Calculations with AM05 in VASP are used to find the strain along [0001] under uniaxial stress that gives InAlN2 (P3m1) a band gap of 0.542 eV, with a tolerance of 0.005 eV. The calculations used crystal structures relaxed with PBE. Runs are available at 0, +0.5, +1 and +1.5 % and at no intermediate or further settings.

The first run, at 0 %, gives 0.579 eV. With the first run at the edge of the range giving too high a value, the search could only move in one direction. +0.5 % was therefore used next and gave 0.544 eV. The result is within the tolerance, which ends the search. In total, two runs were needed.